Which of 10 crystals of four elements has a band gap of 2.894 eV, within 0.100 eV? To find out, we calculate the band gap of one candidate after another with PBEsol+D3(BJ) in GPAW. The geometries were taken from an earlier relaxation with r2SCAN.

Known values of the mean atomic mass for the candidates are collected in this table.

| candidate | structure | mean atomic mass (u) |
|---|---|---|
| CaZnSi2O6 | C2/c | 26 |
| Li2AlInTe4 | I-4 | 83 |
| Na2SrSiS4 | I-42m | 36 |
| Si7GeSn2C2 | Cm | 44 |
| Cs2AuPBr6 | P4/mmm | 97 |
| Rb2Au2I3Cl3 | P1 | 105 |
| BaSrHN | Cm | 60 |
| ZnHg3Se2S2 | Pmm2 | 111 |
| Ag6SbPSe6 | R3 | 91 |
| ZnCdSn2O6 | R3 | 51 |

The choice of candidates is guided by earlier results for crystals of four elements, in which a higher mean atomic mass mostly came with a smaller band gap.

For ZnCdSn2O6, the first crystal calculated, the result is 0.948 eV. This is too low, so a crystal with a lower mean atomic mass is next: CaZnSi2O6, whose mean atomic mass is 26 u. It gives 4.208 eV. Following a straight line through the last two results, the target should lie near a mean atomic mass of 36 u. The closest remaining candidate, Na2SrSiS4 at 36 u, gives 2.923 eV. The search is complete after three runs, with this crystal as the result.